This search runs through 9 crystals of three elements one by one. It stops at a formation energy of -2.75 eV/atom, within 0.10 eV/atom. All calculations use PBE in CP2K. The table below gives the known mean atomic mass of each candidate.

\begin{tabular}{lr}
\hline
candidate & mean atomic mass (u) \\
\hline
HfSnO4 (P-42\_1m) & 60.2 \\
Ga3AsP2 (C222) & 57.7 \\
PdPtS2 (P-3m1) & 91.4 \\
Zr2TaC3 (P-6m2) & 66.6 \\
Ti2SeN2 (Cmc2\_1) & 40.5 \\
NbAlO4 (P-4m2) & 30.6 \\
TiSiO4 (R-3m) & 23.3 \\
Al3SbAs2 (C222\_1) & 58.8 \\
Ni3Cu5Pt2 (C2/m) & 88.4 \\
\hline
\end{tabular}

For crystals of three elements, mean atomic mass and formation energy tend to rise together. Earlier results show a higher mean atomic mass mostly paired with a higher formation energy. This steers the choice. The search starts with Ti2SeN2. The result is -1.23 eV/atom. The result exceeds the target. So the search moves to a lower mean atomic mass, picking TiSiO4 (23.3 u). The result is -2.79 eV/atom. This is the crystal sought. The search ends after two runs.